**Search for the pressure that yields a target lattice parameter c in ZrMoS4 (Cmmm)**

A target lattice parameter c of 3.333 Å for ZrMoS4 (Cmmm), within 0.002 Å, is approached by varying the pressure, with each run computed using PBEsol in VASP. Only the settings 0, 1, 2 and 3 GPa were accessible to the calculations.

At 0 GPa, a value of 3.356 Å is obtained.

The current value was too high. Given that pressure usually shortens the lattice parameters, a run at 1 GPa was carried out, and 3.344 Å was found.

Linear estimation based on the last two runs gives a setting of about 1.9 GPa. The run at 2 GPa, the closest available, results in 3.332 Å.

The tolerance is therefore satisfied, and the search was completed after three runs.